Which of 10 crystals of space group Cm has a mean nearest-neighbour distance of 2.19 Å, within 0.03 Å? The candidates are calculated one by one with PBEsol in VASP. For all candidates, the mean atomic mass is available beforehand. The values are as follows.

| candidate | mean atomic mass (u) |
|---|---|
| VMoSiGe3 | 65.48 |
| GeSn3O8 | 46.40 |
| Cd5Se2S3 | 81.62 |
| NbIn2SbO8 | 47.69 |
| Al5AsP4 | 33.37 |
| Zn3CdHg2Te6 | 122.94 |
| Sc2TiSiO7 | 25.26 |
| Hf2TaN3 | 96.66 |
| NbVWS8 | 53.11 |
| ZrTa2Nb3N6 | 67.99 |

In earlier results for crystals of space group Cm, the mean atomic mass and the mean nearest-neighbour distance mostly rise together: a higher mean atomic mass goes with a larger mean nearest-neighbour distance. This is used to select candidates. Starting with Hf2TaN3, the calculation gives a mean nearest-neighbour distance of 2.23 Å. The result lies above the target. Moving to a lower mean atomic mass, the next candidate is Cd5Se2S3, at 81.62 u, and it gives 2.55 Å. Against the rule of thumb, Cd5Se2S3 lies further from the target than the previous candidate. The mean atomic mass alone therefore does not determine the result, and the search proceeds. With the value too high, GeSn3O8 is chosen next for its lower mean atomic mass of 46.40 u. Its result is 1.98 Å. A straight line through the last two results puts the target at a mean atomic mass of about 59.38 u. VMoSiGe3 comes nearest among those left, at 65.48 u. It gives 2.61 Å. A straight line through the last two results puts the target at a mean atomic mass of about 52.76 u. Of the remaining candidates, NbVWS8 comes nearest (53.11 u), and it gives 2.19 Å. The search is complete, since this crystal meets the target, 2.19 Å.